**A wanted bulk modulus within a set of crystals that contain arsenic**

The task is to find, among 12 crystals that contain arsenic, one whose bulk modulus is 60 GPa to within 1 GPa. Each candidate is calculated in turn with PBE+D3 in SIESTA.

Earlier calculations provide the mean nearest-neighbour distance for all candidates, listed here.

| candidate | structure | mean nearest-neighbour distance (Å) |
|---|---|---|
| In5AsP4 | I-4 | 2.58 |
| Al3InSb2As2 | Cmm2 | 2.58 |
| Al2AsP | R3m | 2.41 |
| In4As3P | P-43m | 2.62 |
| Al3As2P | Imm2 | 2.41 |
| Ga2SbAs | P-4m2 | 2.56 |
| Al5As3P2 | R3m | 2.42 |
| Ga3SbAs2 | I-4m2 | 2.53 |
| Ga4As3P | P-43m | 2.44 |
| ZnSnAs2 | I-42d | 2.52 |
| Ga2AsP | P-4m2 | 2.42 |
| AlGaSbAs | P3m1 | 2.54 |

The search is guided by a trend seen in earlier results for crystals that contain arsenic, where a larger mean nearest-neighbour distance mostly goes with a lower bulk modulus.

The search starts at Al5As3P2, and the bulk modulus we obtain is 76 GPa. That is too high, so we turn to a crystal with a larger mean nearest-neighbour distance: Ga2SbAs, with 2.56 Å. It gives 54 GPa. A straight line through the last two results puts the target at a mean nearest-neighbour distance of about 2.52 Å. Of the candidates left, ZnSnAs2 comes nearest, with 2.52 Å, and it gives 60 GPa. That is within the tolerance, so this crystal is the one we wanted.